The effective electron mass of crystals of four elements: selecting a candidate with a desired value

Among 9 crystals of four elements, a crystal is sought with an effective electron mass of 1.83 mₑ, within a tolerance of 0.02 mₑ. The effective electron mass of each candidate is calculated in turn with WC, using SIESTA 5.4.2. Relaxation of the crystal structures was carried out in advance with r2SCAN. Previous calculations supply the following values of the band gap for the candidates.

| candidate | band gap (eV) |
|---|---|
| AlGaInAs3 (Imm2) | 0.5 |
| Al2Ga3InN6 (Cm) | 1.7 |
| Ca3ZrHfO7 (I4mm) | 3.1 |
| Al2In4As5P (P3m1) | 0.3 |
| CaGeH2O4 (I-42d) | 4.3 |
| Ba2SrTi3O9 (Pm) | 2.0 |
| SiGeSnO6 (P1) | 3.0 |
| YScSi2O7 (C2) | 4.6 |
| Si4GePbN8 (Pm) | 1.8 |

For crystals of four elements, earlier results suggest that a larger band gap usually accompanies a larger effective electron mass, and the candidates are chosen with this in mind.

For AlGaInAs3, the first candidate, the calculation yields 0.04 mₑ.

Being too low, this value points to a crystal with a larger band gap. YScSi2O7, with 4.6 eV, is calculated next and gives 1.83 mₑ.

With this value, the crystal meets the target of 1.83 mₑ and the search is complete after two runs.